### Screening crystals that contain silicon for a chosen value of the Fermi velocity

We have 9 crystals that contain silicon and want one with a Fermi velocity of 10.0 ×10⁵ m/s, give or take 0.3 ×10⁵ m/s. The Fermi velocity is obtained from HSE12 calculations in the unnamed code, for one candidate after another. We take the structures as relaxed with r2SCAN, a separate method from the one behind the tabulated values.

The table below gives the known mean atomic mass of each candidate.

| candidate | structure | mean atomic mass (u) |
|---|---|---|
| Mo2SiGe | Cmmm | 73.15 |
| La2ZnSi | Amm2 | 92.82 |
| W2SiGe | Cmmm | 117.10 |
| La2InSi | Amm2 | 105.18 |
| La2AlSi | Amm2 | 83.22 |
| La2SiGe | Amm2 | 94.63 |
| Ta2SiGe | Cmmm | 115.65 |
| Ti2SiGe | Cmmm | 49.11 |
| Pt2Si | I4/mmm | 139.41 |

We choose with a rule drawn from earlier results for crystals that contain silicon: a higher mean atomic mass mostly means a higher Fermi velocity. We start with Pt2Si, whose Fermi velocity comes out as 13.2 ×10⁵ m/s. The result lies above the target. We therefore move to Ta2SiGe, with a lower mean atomic mass of 115.65 u, and obtain 10.0 ×10⁵ m/s. That matches 10.0 ×10⁵ m/s within the tolerance, so this crystal is the one sought, found after two runs.